Finding the share of Hg replaced by Mg that gives CdHgTeS (P3m1) the wanted mean nearest-neighbour distance

We want to know at what share of Hg replaced by Mg the mean nearest-neighbour distance of CdHgTeS (P3m1) comes to 2.6108 Å, give or take 0.0008 Å. To find out, we run PBEsol in VASP. The available settings are 0, 16.7, 50, 83.3 and 100 %. Nothing in between can be computed.

At 0 %, our first calculation gives 2.6288 Å. The first run used the setting at one end of the range, and its result was already too high. That leaves only the settings on one side, so the next run uses 16.7 %, which gives 2.6209 Å. The linear estimate from the last two runs is about 38 %. At 50 %, the nearest available setting, we get 2.6128 Å. Still short of the target, though moving the right way. At 83.3 %, further along, the result is 2.6086 Å. Between 50 % and 83.3 % there is no further setting to try, and neither of them lands within the tolerance of the target. Of the two, 50 % comes closest with 2.6128 Å. If we draw a straight line between the results, 2.6108 Å is reached at about 66 %.